The aim is the biaxial strain in the (001) plane that brings the volume per atom of TiNiSiGe (Pm) to 14.453 Å³ within 0.020 Å³. The calculations use MACE-MPA-0 in MACE 0.3.16. Calculations are available only at -0.8, 0, +0.8 and +1.6 %.

A first run at +1.6 % returns 14.572 Å³.

The value so far is too high. Since stretching a crystal usually gives it more volume, the next run used 0 %, which gave 14.342 Å³.

A straight line through the last two runs reaches the target at about +0.77 %. The nearest available setting, +0.8 %, gives 14.457 Å³.

With this, the search for 14.453 Å³ is complete after three runs.